### Matching a wanted maximum zone-centre phonon frequency without LO shift within crystals of two elements

This section looks for a maximum zone-centre phonon frequency without LO shift of 875.7 cm⁻¹, within 10.0 cm⁻¹, among 10 crystals of two elements. We compute the maximum zone-centre phonon frequency without LO shift of each candidate separately, with PET-OMat-S in UPET 0.3.1. For each candidate, the mean nearest-neighbour distance is known from earlier work. The table collects these results.

```
candidate   structure  mean nearest-neighbour distance (Å)
V3Pd       Cu3Au type                                 2.71
Sr4Sn3          I-43d                                 3.41
Ta3Si5           Pmmm                                 2.57
Al3Pt          P4/mmm                                 2.73
Si3Sn           P-3m1                                 2.43
WMo7             P2/m                                 2.74
Cu3Ru           Fm-3m                                 2.53
Al2Cu          P4/mmm                                 2.51
Si3C5           P-43m                                 1.74
Si5Sn2            R3m                                 2.44
```

In earlier results for crystals of two elements, the mean nearest-neighbour distance and the maximum zone-centre phonon frequency without LO shift mostly move in opposite directions. A larger mean nearest-neighbour distance thus points to a lower maximum zone-centre phonon frequency without LO shift. This guides the choice.

1. For Cu3Ru, the first candidate, the maximum zone-centre phonon frequency without LO shift is 218.1 cm⁻¹.
2. This lies below the target. We therefore try Si3C5, whose mean nearest-neighbour distance is smaller, at 1.74 Å. Its result is 877.2 cm⁻¹.

This crystal meets the target of 875.7 cm⁻¹. No more candidates need testing.